Among 12 crystals that contain germanium, which has a band gap of 2.6 eV, within 0.1 eV? To find out, we calculated the band gap of one candidate at a time with LDA+U in VASP. We did not relax the structures again. They had already been relaxed with PBEsol.

We list below the mean atomic mass of all candidates, which is known beforehand.

<table>
<tr><th>candidate</th><th>mean atomic mass (u)</th></tr>
<tr><td>ZnGeO3 (R3c)</td><td>37.20</td></tr>
<tr><td>Mg3ZnGe4O12 (C2)</td><td>31.04</td></tr>
<tr><td>ZnGeO3 (C2/c)</td><td>37.20</td></tr>
<tr><td>MgGeO3 (C2/c)</td><td>28.99</td></tr>
<tr><td>GdYGe2 (Amm2)</td><td>97.85</td></tr>
<tr><td>MgZnGe2O6 (C2/c)</td><td>33.09</td></tr>
<tr><td>CrAg6GeS8 (Pm)</td><td>64.27</td></tr>
<tr><td>Ag6WGeS8 (Pm)</td><td>72.51</td></tr>
<tr><td>MgZn3Ge4O12 (C2)</td><td>35.15</td></tr>
<tr><td>Ag6MoGeS8 (Pm)</td><td>67.02</td></tr>
<tr><td>GeTeO4 (Cmmm)</td><td>44.04</td></tr>
<tr><td>TiGeO4 (I4_1/a)</td><td>30.75</td></tr>
</table>

Earlier results for crystals that contain germanium show that those with a higher mean atomic mass mostly have a smaller band gap. We use this to guide the choice of candidates. For the first candidate, MgZnGe2O6, the calculation yields a band gap of 2.4 eV. The result falls short of the target, which points to a crystal with a lower mean atomic mass. For MgGeO3, with 28.99 u, the value is 2.5 eV. This crystal satisfies the target of 2.6 eV, which ends the search.